**Selecting from crystals of space group Pmmn by maximum zone-centre phonon frequency without LO shift**

This section identifies which of 9 crystals of space group Pmmn has a maximum zone-centre phonon frequency without LO shift of 595.89 cm⁻¹, within 20.00 cm⁻¹. We calculated candidates one by one with MACE-MPA-0 in MACE.

The table lists the mean atomic mass of each candidate, which was already known.

```
candidate  mean atomic mass (u)
CaZnO2                     34.4
Hg2SeS                    128.1
Ti2SiC                     34.0
HfNb3C4                    63.2
YAlN2                      36.0
Pd4SiPb                   110.2
Ru3Sb                     106.2
MgHgO2                     64.2
TiAlN2                     25.7
```

Among crystals of space group Pmmn, a higher mean atomic mass mostly goes with a lower maximum zone-centre phonon frequency without LO shift, according to earlier results. This trend guided the search.

The first candidate is Ru3Sb. Its maximum zone-centre phonon frequency without LO shift is 173.36 cm⁻¹. The result falls short of the target. TiAlN2, with its lower mean atomic mass of 25.7 u, gives 658.21 cm⁻¹. A straight line through the last two results points to a mean atomic mass near 36.0 u. The nearest candidate left is YAlN2 (36.0 u), and it gives 598.38 cm⁻¹. The result is within the tolerance, so the search ends with this crystal after three runs.